Aim: a crystal among 10 gallium-doped crystals that contain silicon with a substitution energy of 0.5 eV, within 0.1 eV. Method: SevenNet-l3i5 in SevenNet, one candidate at a time.

The table below lists the change in volume per atom of each candidate, taken from earlier calculations.

| candidate | crystal structure | defect | change in volume (%) |
|---|---|---|---|
| VSiC2 | P3m1 | Ga-doped, cell of 36 atoms | 1.1 |
| SiGe2Pb | P-4m2 | Ga-doped, cell of 32 atoms | 0.5 |
| Si3Sn | P3m1 | Ga-doped, cell of 36 atoms | -1.2 |
| PdPt3Si2Ge2 | Pm | Ga-doped, cell of 32 atoms | 0.4 |
| Si3N4 | P6_3/m | Ga-doped, cell of 28 atoms | 2.4 |
| Mg2SiO4 | P-3m1 | Ga-doped, cell of 42 atoms | 1.1 |
| ThRh2Si2 | I4/mmm | Ga-doped, cell of 25 atoms | 0.8 |
| CdCu2SiS4 | Pmn2_1 | Ga-doped, cell of 32 atoms | 1.3 |
| SiGe | zinc blende | Ga-doped, cell of 32 atoms | 0.6 |
| CePd2Si2 | I4/mmm | Ga-doped, −1.6% biaxial strain in the (001) plane, cell of 25 atoms | 0.6 |

Among gallium-doped crystals that contain silicon, a larger change in volume per atom has mostly gone with a higher substitution energy in earlier results. I let this guide my choice. My first calculation is for Ga-doped Si3N4. It gives 3.4 eV. Since the result exceeds the target, I choose Ga-doped ThRh2Si2, with a smaller change in volume per atom of 0.8 %. It yields 0.5 eV. With this crystal the target is met, and I end the search after two runs.